## A target minimum direct gap among crystals of space group P-3m1

Using VASP 6.6.1 with optB88-vdW, we calculate the minimum direct gap of 8 crystals of space group P-3m1 one at a time until one comes within 0.080 eV of 0.963 eV. We used crystal structures relaxed earlier with PBEsol.

The candidates and their known mean atomic mass are as follows.

```
candidate  mean atomic mass (u)
Hf2GeO6                    58.4
RbNaSeO4                   35.9
Ce2HfO6                    61.6
ZrHf2O6                    60.5
Cs4CuRhC4                  74.6
CsNaSeO4                   42.7
Ce2ZrO6                    51.9
KNaSeO4                    29.3
```

Among crystals of space group P-3m1, earlier results indicate that the mean atomic mass and the minimum direct gap tend to move in opposite directions. This is used to guide the choice. Starting with CsNaSeO4, the calculation gives 3.511 eV. That is too high, so we turn to a crystal with a higher mean atomic mass: Cs4CuRhC4, whose mean atomic mass is 74.6 u. It gives 0.956 eV. This is the crystal we were looking for, so the search stops here.